## Finding a match for a specified minimum optical phonon frequency among crystals that contain phosphorus

The goal was to identify which of 13 crystals that contain phosphorus has a minimum optical phonon frequency of 67.6 cm⁻¹ to within 4.0 cm⁻¹. For this purpose, the minimum optical phonon frequency was calculated with PET-OMat-S in UPET 0.3.1, one candidate after another.

Values of the bulk modulus for all candidates are available from earlier calculations and are listed below.

```
candidate,bulk modulus (GPa)
Al4SbAsP2 (Pmm2),68
InTlAsP (Pmm2),46
Al3Ga2As3P2 (Cm),69
Li2InPTe (P4/mmm),39
Ir2P (antifluorite),272
Sr3BiP (P-6m2),25
Al4AsP3 (P3m1),77
SmCoPF (P4/nmm),128
CsTi2P2 (I4/mmm),31
Al3In2P5 (R3m),72
In6SbP5 (P3m1),52
TaNb2P3 (P-6m2),190
Ba2Pd4Ge3P (P4mm),70
```

For crystals that contain phosphorus, a higher bulk modulus has mostly been found alongside a higher minimum optical phonon frequency in earlier results, which informed the order in which candidates were examined.

The first candidate, In6SbP5, gives a minimum optical phonon frequency of 27.4 cm⁻¹.

The value falls short of the target, and we therefore selected SmCoPF, whose bulk modulus of 128 GPa is higher. Its calculation gives 86.7 cm⁻¹.

Going by a linear estimate through the last two results, the target lies at a bulk modulus near 104 GPa. Among the remaining crystals, Al4AsP3 is closest with 77 GPa, and it gives 68.3 cm⁻¹.

Al4AsP3 meets the target with 68.3 cm⁻¹, after three runs in total.